Which of 8 crystals of space group R3m has a volume per atom of 31.3 Å³, within 0.4 Å³? To find out, the volume per atom was calculated for one candidate after another with SevenNet-0+D3(BJ) in SevenNet 0.13.0. The mean atomic mass of each candidate is already known and is listed in the table below.

| candidate | mean atomic mass (u) |
|---|---|
| AlGaIn2Sb4 | 101.67 |
| GaSbTeSe2 | 95.41 |
| AlGaIn2As4 | 78.25 |
| Al4GaSb2P3 | 51.41 |
| Mg2Zn3Cd2Te7 | 97.34 |
| ZnCdTeSe | 96.09 |
| MoO2 | 42.65 |
| Al5As2P3 | 37.77 |

For crystals of space group R3m, earlier results suggest that a higher mean atomic mass usually goes with a larger volume per atom. This trend helped to decide which candidate to try next. The search started with Al5As2P3, giving a volume per atom of 21.2 Å³. The result falls short of the target, so AlGaIn2As4 was chosen for its higher mean atomic mass (78.25 u). It gives 25.5 Å³. Since the result is too low, I moved to AlGaIn2Sb4, whose mean atomic mass is higher at 101.67 u, and this gives 32.0 Å³. Based on a straight line through the last two results, the mean atomic mass needed is about 99.15 u. The closest remaining candidate is Mg2Zn3Cd2Te7 (97.34 u), giving 31.3 Å³. With 31.3 Å³, Mg2Zn3Cd2Te7 is close enough to 31.3 Å³, and the search finished after four runs.